Using PBE in GPAW 26.7.0, I searched 8 films that contain phosphorus for an electron affinity of 4.776 eV, within 0.040 eV, one calculation at a time. All structures were first relaxed with PBEsol, and the calculations start from those. Earlier calculations already give the band gap of each candidate, and I have collected them in the table below.

```
candidate         crystal structure                     film  band gap (eV)
Ta3P3Se2O13(100)                  –  10 Å, Se at the surface            0.7
GaInAsP(010)                     Pm                    6.1 Å            0.6
GaP(11-20)                 wurtzite                    3.8 Å            2.0
AlB3As2P2(010)                   Cm                    6.8 Å            0.4
GaInP2(11-20)                   R3m                    6.0 Å            0.5
Al3GaP4(010)                     Cm                    3.9 Å            2.2
Ga3As2P(10-10)               P6_3mc                    3.4 Å            1.8
BeSnP2(110)                   I-42d                    9.5 Å            0.5
```

To pick the next candidate, I leaned on a pattern seen in earlier results for films that contain phosphorus: where the band gap is larger, the electron affinity is mostly smaller. The search opens with Ga3As2P(10-10), whose electron affinity turns out to be 3.438 eV. The result is below the target, so I picked AlB3As2P2(010), whose band gap is smaller at 0.4 eV. It gives 4.788 eV. That meets the target of 4.776 eV, so this crystal is the one.